The task is to find the share of N replaced by C that brings the lattice parameter c of ZrN (rock salt) to 4.6302 Å within 0.0060 Å. To this end, calculations were performed with PBE in VASP. It should be noted that results can be obtained only at 0, 33.3, 66.7 and 100 %.

The initial run was made at 0 % and produced 4.5976 Å. The starting setting was the most extreme one available. Its value fell short of the target. Settings on the far side do not exist, so the search moved the other way. With 33.3 %, the value is 4.6304 Å. This lies within the tolerance of the target, and the search is concluded after two runs. Between the runs, an interpolation places the exact value of 4.6302 Å at about 33.1 %.